**Crystals that contain caesium: selection by band gap**

Which of 13 crystals that contain caesium has a band gap of 1.34 eV, within 0.20 eV? The band gap is calculated with r2SCAN in VASP, one candidate at a time. Values of formation energy from prior calculations are available for all candidates:

\begin{tabular}{lr}
\hline
candidate & formation energy (eV/atom) \\
\hline
CsPbI2Cl (P4/mmm) & -1.450 \\
Cs3KF4 (Pm-3m) & -2.851 \\
Cs2Se (Fdd2) & -1.215 \\
CsMgBi (P4/nmm) & -0.630 \\
CsKSn2P2 (P3m1) & -0.428 \\
Cs2Te3 (Cmc2\_1) & -0.921 \\
Cs4CdPb3Br12 (Im-3m) & -1.589 \\
Cs3Cd2PbF9 (P-3m1) & -2.733 \\
Cs2AgBiI2Br4 (I4/mmm) & -1.323 \\
CsK3F4 (Pm-3m) & -2.870 \\
CsTaSe3 (P6\_3mc) & -1.176 \\
CsLuBr2Cl2 (R3m) & -2.215 \\
CsK5S6 (Amm2) & -1.116 \\
\hline
\end{tabular}

Previous calculations on crystals that contain caesium show a tendency for the band gap to be smaller when the formation energy is higher, and this informs the selection.

First, Cs3Cd2PbF9 is calculated, giving 3.85 eV. This is too high, so a crystal with a higher formation energy is taken next: CsPbI2Cl, whose formation energy is −1.450 eV/atom. It gives 1.79 eV. A linear estimate places the target at a formation energy of about −1.170 eV/atom. Among the remaining candidates, CsTaSe3 is nearest with −1.176 eV/atom, and its result is 0.27 eV. From a straight line through the last two points, a formation energy of about −1.369 eV/atom is expected to meet the target. Cs2AgBiI2Br4 comes closest at −1.323 eV/atom and gives 1.32 eV. The crystal therefore meets the requirement, and the search stops after four runs.